Calculations with PET-OMat-S in UPET 0.3.1 locate the biaxial strain in the (001) plane at which the mean nearest-neighbour distance of ZrHf2MoO8 (P2) comes to 2.080 Å, accepting a deviation of 0.002 Å. We compute this quantity only at -0.8, 0, +0.8 and +1.6 %.

The search begins at -0.8 %, which yields 2.046 Å. The value so far is too low. Since stretching a crystal usually moves its atoms apart, the next run uses 0 %, which gives 2.057 Å. Drawing a straight line through the two latest results places the target at about +1.67 %. At the nearest setting, +1.6 %, we find 2.079 Å. This result lies within the tolerance, and the search ends.